We have 11 crystals that contain vanadium and want the one with a mean nearest-neighbour distance of 1.917 Å, allowing 0.020 Å. The mean nearest-neighbour distance is calculated with PET-OMAD-S in UPET for one candidate at a time. The table below lists the mean atomic mass of each candidate, which is already known.

| candidate | mean atomic mass (u) |
|---|---|
| NbVC2 (C2/m) | 41.97 |
| TaV5CN5 (P3m1) | 43.14 |
| V4AsPC2 (P-3m1) | 41.71 |
| V2O5 (Pbam) | 25.98 |
| VZn3 (Cu3Au type) | 61.77 |
| HfV3N4 (Pm-3m) | 48.42 |
| V10SiPbB4 (I422) | 49.25 |
| TaVS5 (P2/m) | 56.03 |
| TaNb2VAs2P2 (Pmm2) | 78.69 |
| Li2VBiO6 (R3) | 36.98 |
| Ta2Nb2V3N7 (C2/m) | 57.04 |

Among crystals that contain vanadium, earlier results show the mean nearest-neighbour distance mostly rising with the mean atomic mass: a higher mean atomic mass usually means a larger mean nearest-neighbour distance. This guides the search. First we calculate V4AsPC2 and obtain 2.150 Å. The value is too high, so we choose V2O5, which has a lower mean atomic mass of 25.98 u. The calculation gives 1.691 Å. The last two results, joined by a straight line, point to a mean atomic mass of about 33.73 u. Among those left, Li2VBiO6 is closest at 36.98 u. It gives 1.916 Å. This is within the tolerance, so this crystal is the one we were looking for.